We calculate the bulk modulus of 15 crystals of space group Pm-3m that contain nitrogen one after the other with PBEsol in the unnamed plane-wave code, until a value lies within 10.0 GPa of 258.5 GPa. Earlier calculations give the mean nearest-neighbour distance of each candidate, listed below.

| candidate | mean nearest-neighbour distance (Å) |
|---|---|
| Th3YN4 | 2.5358 |
| CdNi3N | 2.0559 |
| YSc3N | 2.4781 |
| Y3ZnN | 2.5523 |
| HfNb3CN3 | 2.2140 |
| Hf3SiN4 | 2.2436 |
| Hf3VN4 | 2.2170 |
| ZrHf3N4 | 2.2573 |
| Zr4As3N | 2.6196 |
| Mn4N | 1.9953 |
| Sc3TiN4 | 2.1956 |
| HfNb3N4 | 2.2057 |
| La3InN | 2.7422 |
| La3YN | 2.7814 |
| ZrV3N4 | 2.1136 |

Earlier results for crystals of space group Pm-3m that contain nitrogen show that those with a larger mean nearest-neighbour distance mostly have a lower bulk modulus. This guides the choice of candidates.

1. First, La3YN is calculated. Its bulk modulus is 56.5 GPa.
2. The result falls short of the target. Moving to a smaller mean nearest-neighbour distance, we take HfNb3CN3 (2.2140 Å), which gives 318.0 GPa.
3. Joining the last two results by a straight line gives a mean nearest-neighbour distance of roughly 2.3431 Å. Among those left, ZrHf3N4 is nearest at 2.2573 Å. It yields 281.8 GPa.
4. Too high. Next is YSc3N, whose mean nearest-neighbour distance is larger at 2.4781 Å. Result: 82.6 GPa.

Based on the results so far and the search rule, the wanted crystal should have a mean nearest-neighbour distance between 2.2573 Å and 2.4781 Å. None of the untried candidates lies in this range. The closest result was that of ZrHf3N4, at 281.8 GPa.